The task is to find a crystal with a band gap of 4.7 eV among 16 films that contain bromine. A result within 0.2 eV counts. We run PBE in Quantum ESPRESSO 7.5, one candidate at a time. Before we start, here is the mean nearest-neighbour distance of each candidate, taken from earlier calculations.

| candidate | crystal structure | film | mean nearest-neighbour distance (Å) |
|---|---|---|---|
| ZnHgBiBr(11-20) | P3m1 | 4.7 Å | 2.67 |
| KScBr4(010) | Cmmm | 15.9 Å | 2.75 |
| KAlBrF3(100) | – | 7 Å, Br at the surface | 2.00 |
| BaBrCl(100) | P4/nmm | 9.9 Å | 3.15 |
| Mg2Zn2BrF7(100) | – | 13 Å, Br at the surface | 2.07 |
| Rb2BrCl(110) | P4/mmm | 14.5 Å | 3.47 |
| Ag2IBr(100) | P4/nmm | 8.6 Å | 2.70 |
| CsPbBr3(100) | I4/mcm | 4.2 Å | 3.08 |
| Si4Br(111) | – | 13 Å, H-capped, Br at the surface | 2.32 |
| Cd3Br2F4(111) | – | 10 Å, Br at the surface | 2.46 |
| ScV2BrN2(11-20) | P-6m2 | 4.7 Å | 2.05 |
| K2PtBr6(111) | Fm-3m | 18.3 Å | 2.75 |
| ZrBrCl(100) | P4/nmm | 11.6 Å | 2.63 |
| Nb4PBr(110) | P4mm | 4.8 Å | 2.58 |
| SrCaBr4(11-20) | R-3m | 5.2 Å | 2.93 |
| NaBr(001) | rock salt | 15.1 Å | 2.99 |

In earlier results for films that contain bromine, mean nearest-neighbour distance and band gap mostly rise together. So we pick candidates by their mean nearest-neighbour distance.

We begin with Cd3Br2F4(111). Its calculated band gap is 2.0 eV. To bring the value up, the next candidate has a larger mean nearest-neighbour distance: BaBrCl(100) (3.15 Å). The result is 4.7 eV. This crystal meets the target, 4.7 eV, and we stop after two runs.